## Finding a crystal with the wanted effective hole mass among crystals that contain indium

The question was which of 9 crystals that contain indium had an effective hole mass of 0.73 mₑ, within 0.02 mₑ. I calculated the effective hole mass for one candidate at a time with HSE06 in the unnamed code. The table below lists the minimum direct gap of each candidate, taken from earlier calculations.

<table>
<tr><th>candidate</th><th>minimum direct gap (eV)</th></tr>
<tr><td>In2Cu2Te3S (C2)</td><td>1.0</td></tr>
<tr><td>Sc2Al2InN5 (C2/m)</td><td>3.2</td></tr>
<tr><td>AlGaIn2S4 (I-42m)</td><td>0.7</td></tr>
<tr><td>K2GaInS4 (I-4)</td><td>3.3</td></tr>
<tr><td>LiInSeS (I2_12_12_1)</td><td>2.9</td></tr>
<tr><td>Al5InAs6 (C222)</td><td>2.1</td></tr>
<tr><td>MgGaInS4 (R3m)</td><td>1.8</td></tr>
<tr><td>GaInAu2S4 (I-4)</td><td>0.7</td></tr>
<tr><td>MgGaInSe4 (R3m)</td><td>0.5</td></tr>
</table>

Earlier results for crystals that contain indium showed that those with a larger minimum direct gap mostly had a larger effective hole mass, so I used that to guide the choice. First I calculated Al5InAs6. Its effective hole mass was 0.24 mₑ. Since the value was too low, I went for K2GaInS4, with a larger minimum direct gap of 3.3 eV. It came out at 0.85 mₑ. The last two points, on a straight line, pointed to a minimum direct gap of about 3.1 eV. Among the remaining crystals, Sc2Al2InN5 with 3.2 eV was closest. It gave 0.58 mₑ. After three runs, I stopped the search with nothing found. The target was 0.73 mₑ. The results and the search rule put the wanted minimum direct gap between 3.2 eV and 3.3 eV, and no candidate left untried had a minimum direct gap there. The nearest we got was K2GaInS4, with 0.85 mₑ.